**How the share of Mg replaced by Zn is chosen to give Mg4SiSnO8 (F-43m) a wanted density**

For Mg4SiSnO8 (F-43m), a density of 4.7 g/cm³ is wanted, with a tolerance of 0.1 g/cm³. The share of Mg replaced by Zn is changed from run to run, and the density is calculated each time with PBEsol in the unnamed code. Runs are restricted to a fixed set of settings, namely 0, 25, 50, 75 and 100 %.

A value of 5.1 g/cm³ is found in the first run, which is made at 50 %. This value is too high. From a single run it cannot be told in which direction to go, so a second run is made at 75 %. It gives 5.6 g/cm³. A linear estimate from the last two runs puts the target at about 30 %. Since the nearest setting that can be used is 25 %, the next run is made there. It gives 4.7 g/cm³. This is within the tolerance, so the search is complete.